A search was made among 10 crystals of space group P-6m2 that contain antimony for an elastic constant C44 of 8.2 GPa, within 0.9 GPa, with each candidate calculated in turn using SevenNet-l3i5 in SevenNet 0.13.0.

The following table records the formation energy of the candidates, taken from calculations made earlier.

| candidate | formation energy (eV/atom) |
|---|---|
| Sr2NiCuSb2 | −0.6861 |
| Y4SbAsS3 | −1.5048 |
| AgAu2Sb | 0.0863 |
| Ti6BiSb | −0.2574 |
| Y4Sb2S3 | −1.4738 |
| Hf6BiSb | −0.1342 |
| Mg14AgSb | −0.0476 |
| Fe2SbP | −0.1124 |
| Sc6BiSb | −0.4365 |
| Zr6BiSb | −0.2957 |

Earlier work on crystals of space group P-6m2 that contain antimony had shown a general tendency for a higher formation energy to accompany a lower elastic constant C44, and the search followed this tendency.

The first candidate was Y4SbAsS3, whose elastic constant C44 came out as 26.6 GPa. The value lay above the target, so the search moved to a higher formation energy. For Y4Sb2S3, with −1.4738 eV/atom, the calculation gave 31.1 GPa. The outcome for Y4Sb2S3 did not follow the rule of thumb, showing that the formation energy was only a partial guide, and the search continued. Being too high, the result led to the choice of Sr2NiCuSb2, a crystal with a higher formation energy of −0.6861 eV/atom, which yielded 21.9 GPa. As the value exceeded the target, the next candidate was Sc6BiSb, whose formation energy was higher at −0.4365 eV/atom. The result was 23.1 GPa. Contrary to the rule of thumb, the calculation for Sc6BiSb led away from the target. The formation energy was therefore not a complete guide. To lower the result, a candidate with a higher formation energy was selected, namely Mg14AgSb (−0.0476 eV/atom). It gave 8.3 GPa. This crystal satisfied the requirement of 8.2 GPa, and the search closed after five runs.